We search 12 crystals of three elements for a density of 8.42 g/cm³, allowing 0.30 g/cm³. The candidates are calculated one after another with r2SCAN+rVV10, using the unnamed plane-wave code. For all candidates, the mean atomic mass is known in advance:

```
candidate         structure  mean atomic mass (u)
HgSO4                 F-43m                 49.44
WMoN2                  P3m1                 76.95
TiTaC2               P4/mmm                 63.21
Ni3RuSi4                 R3                 48.69
PbTiO3     cubic perovskite                 60.61
Co3NiSi4                 R3                 43.48
Sn4Se3S5                 Cm                 72.67
Ti6AlNi                Pm-3                 46.61
TmInAg2             Heusler                124.87
GeSnO4                 Immm                 42.56
NbWMo2                 Cmm2                117.16
TiSiO4               P6_3mc                 23.32
```

The choice is guided by earlier results for crystals of three elements, in which a higher mean atomic mass mostly comes with a higher density. We begin with NbWMo2. Its density comes out as 12.09 g/cm³. The result is above the target. We therefore turn to a crystal with a lower mean atomic mass, namely WMoN2 (76.95 u), and obtain 11.00 g/cm³. To bring the value down, we pick a crystal whose mean atomic mass is lower: HgSO4, at 49.44 u. The result is 3.31 g/cm³. A straight line through the last two results puts the target at a mean atomic mass of about 67.72 u. Among the remaining candidates, TiTaC2 comes nearest, with 63.21 u, and gives 9.90 g/cm³. A linear estimate based on the last two results points to a mean atomic mass of about 60.12 u. We take PbTiO3, whose mean atomic mass of 60.61 u is closest among those left, and get 8.33 g/cm³. This crystal meets the target of 8.42 g/cm³ within the tolerance, so it is the one we wanted.